Search over biaxial strain in its plane for a set band gap of CdI2 (single layer)

The question is which biaxial strain in its plane brings the band gap of CdI2 (single layer) to 2.36 eV, within 0.02 eV. Calculations with PBEsol in GPAW answer it. The set of possible settings is limited to -3, -1.5, 0, +1.5 and +3 %.

Starting at 0 % yields 2.45 eV. Too high. A probe at +3 % is needed to find the direction. It yields 2.57 eV. The last step went the wrong way. The next run is at −1.5 %, on the other side. It gives 2.36 eV. This matches the target within the tolerance. The search ends here.